Runs with PBEsol in VASP determine the biaxial strain in the (001) plane at which B2SbAs (P-4m2) has a minimum direct gap of 0.867 eV, within 0.005 eV. Runs are possible at -2.25, -1.5, -0.75 and 0 % only.

A first run at 0 % returns 0.810 eV. The opening run takes the outermost setting and falls short of the target. No setting lies further out, so the next candidate is -0.75 %. It gives 0.840 eV. A straight line through the last two runs reaches the target at about -1.43 %. The nearest available setting is -1.5 %, and it gives 0.870 eV. The value falls within the tolerance of the target, which ends the search.

The table below lists every run described above, in the order of execution.

```
strain (%)	minimum direct gap (eV)
0	0.810
-0.75	0.840
-1.5	0.870
```